Among 11 crystals of space group R-3c, we look for a crystal whose band gap equals 4.739 eV within 0.200 eV. Each candidate is calculated in turn with HSE06@PBE in GPAW. A relaxation with PBEsol provides the crystal structures used here. Each candidate's mean atomic mass, known in advance, appears in the table below.

| candidate | mean atomic mass (u) |
|---|---|
| LiTaO3 | 47.18 |
| AlCl3 | 33.33 |
| Ba4HfO6 | 74.89 |
| YAlSe3 | 70.56 |
| CaSiO3 | 23.23 |
| TeO3 | 43.90 |
| AlGaS3 | 38.58 |
| Lu2S3 | 89.22 |
| Ca4PtO6 | 41.04 |
| YAlO3 | 32.78 |
| CaCO3 | 20.02 |

For crystals of space group R-3c, earlier results link a higher mean atomic mass to a smaller band gap in most cases, which directs the search.

1. The first candidate, AlGaS3, gives 2.163 eV.
2. To bring the value up, we select CaSiO3, whose mean atomic mass of 23.23 u is lower, and obtain 5.463 eV.
3. The last two results place the target at a mean atomic mass of about 26.60 u on a straight line. Nearest among the remaining crystals is YAlO3 (32.78 u), which gave 7.050 eV.
4. For YAlO3, the value departs from the target instead of approaching it, so mean atomic mass only partly guides the choice. We proceed with further candidates. Being above the target, this points to a crystal with a higher mean atomic mass, and AlCl3, at 33.33 u, yields 4.793 eV.

The result identifies this crystal as the one sought.